Which pressure gives CoSb6Te2 (P-62m) the mean nearest-neighbour distance we want

Using LDA in the unnamed plane-wave code, we look for the pressure at which CoSb6Te2 (P-62m) reaches a mean nearest-neighbour distance of 2.851 Å, allowing 0.002 Å either way. Only a fixed set of settings is available for runs, namely 0, 1, 2, 3 and 4 GPa.

Starting at 0 GPa, we get 2.866 Å.
So far the result is too high. The physics helps here: pressure usually brings the atoms closer together. Following that, we go to 2 GPa, which gives 2.850 Å.
This is close enough to 2.851 Å: 2 GPa gives 2.850 Å. That makes two runs altogether.